At what share of Si replaced by Ni does the volume per atom of Ti2Si3Ge (C2) come to 14.549 Å³ within 0.050 Å³? I determined this with MACE-MPA-0 calculations in MACE 0.3.16. The available runs cover 0, 33.3, 50 and 83.3 % and nothing in between.

The run at 83.3 % comes out at 13.519 Å³. My first run used a setting at one end of the available range, and the value came out too low. That left only the settings on one side. I ran 33.3 % next, and it gave 14.189 Å³. By a linear estimate from the last two runs, the target lies near 6 %. I run the closest available setting, 0 %, and get 14.526 Å³. This lies close enough to the target of 14.549 Å³, and I stopped after three runs.